**Choosing the shear strain between [1-100] and [11-20] for a set band gap in SiC (P6_3mc)**

This search looks for the shear strain between [1-100] and [11-20] that gives SiC (P6_3mc) a band gap of 1.984 eV ± 0.020 eV. The runs are made with PBEsol in GPAW. Results can be obtained at 0, +1.5, +3 and +4.5 % only.

The search starts at +3 %. The result is 1.861 eV. The result is too low, and one run cannot show the direction. So the next run is at 0 %, which gives 2.110 eV. A linear estimate from the last two runs puts the target at about +1.5 %. The closest setting on offer is +1.5 %. It gives 1.989 eV. The result is close enough to the target. No further runs are needed.